Which of 10 crystals that contain tin has a maximum zone-centre phonon frequency without LO shift of 126 cm⁻¹, within 20 cm⁻¹? The maximum zone-centre phonon frequency without LO shift is calculated with MACE-MPA-0 in MACE, one candidate at a time. Table: volume per atom of each candidate, from earlier calculations.

| candidate | structure | volume per atom (Å³) |
|---|---|---|
| Ni2CuSn | F-43m | 13.377 |
| CoNiPd2Si2Sn2 | Pm | 16.047 |
| GdSn3 | Cu3Au type | 26.358 |
| Ba2Sn2SO5 | Pmmm | 16.722 |
| Si5Ge5Sn2 | Pm | 23.914 |
| Ni6Sn2C | P-62m | 12.436 |
| TiSnPbC | Pmm2 | 21.543 |
| Mg2HfSn2O8 | C2/m | 13.011 |
| Si3Ge4Sn | P-43m | 23.203 |
| GeSnSb4Te8 | C2/m | 31.234 |

Earlier results for crystals that contain tin show that those with a larger volume per atom mostly have a lower maximum zone-centre phonon frequency without LO shift. This guides the choice of candidates.

First run: CoNiPd2Si2Sn2, giving 321 cm⁻¹.

Since that is too high, Si3Ge4Sn, with a larger volume per atom of 23.203 Å³, is next. Result: 300 cm⁻¹.

The result is above the target. We move to a larger volume per atom and take GeSnSb4Te8 (31.234 Å³), which gives 141 cm⁻¹.

That is the crystal sought. Search complete after three runs.